Goal: find which of 17 crystals that contain gallium has a maximum zone-centre phonon frequency without LO shift of 734.5 cm⁻¹, within 20.0 cm⁻¹. We calculate the maximum zone-centre phonon frequency without LO shift one candidate at a time with r2SCAN in VASP 6.6.1.

From earlier calculations we already know the mean nearest-neighbour distance for every candidate. Here they are:

```
candidate          mean nearest-neighbour distance (Å)
AlGaPN (Pmm2)                                    2.066
GaInSb2 (P3m1)                                   2.710
GaAlN2 (P-4m2)                                   1.906
Ga2TeS (P4/mmm)                                  2.789
SrAlGa (P-6m2)                                   2.853
GaIn2P3 (Imm2)                                   2.428
GaAlN2 (I-42d)                                   1.904
Ga2AsP (R3m)                                     2.384
GaSb3N4 (P3m1)                                   2.071
GaAlP2 (P-4m2)                                   2.365
Ga2Ru (Fddd)                                     2.558
Sc2GaN3 (Immm)                                   2.176
Al2GaB2As5 (Imm2)                                2.289
GaIn4AsP4 (R3m)                                  2.507
GaAlAs2 (I-42d)                                  2.456
GaInSb2 (R3m)                                    2.706
GaIn2P3 (I-4m2)                                  2.469
```

The choice is guided by earlier results for crystals that contain gallium, where a larger mean nearest-neighbour distance mostly came with a lower maximum zone-centre phonon frequency without LO shift.

We started with GaIn2P3 (I-4m2). Its maximum zone-centre phonon frequency without LO shift comes out at 348.6 cm⁻¹. Below target. Next is GaAlN2 (I-42d), with a smaller mean nearest-neighbour distance (1.904 Å). Result: 729.9 cm⁻¹. That settles it: this is the crystal we were looking for.